Problem: at which biaxial strain in the (001) plane does the in-plane stress of ZrTiO4 (P2/c) reach 2.86 GPa, within 0.60 GPa? Calculations with PET-OMat-S in UPET answer this. Admissible settings: -2.4, -1.2, +1.2 and +2.4 %. No intermediate values can be computed.

At −2.4 %, the first run yields −5.99 GPa.

The current result is too low. It is known that more stretching needs more tensile stress. The search therefore moves to +1.2 %, which yields 2.92 GPa. This meets the target 2.86 GPa within the tolerance. The search ends, having taken two runs.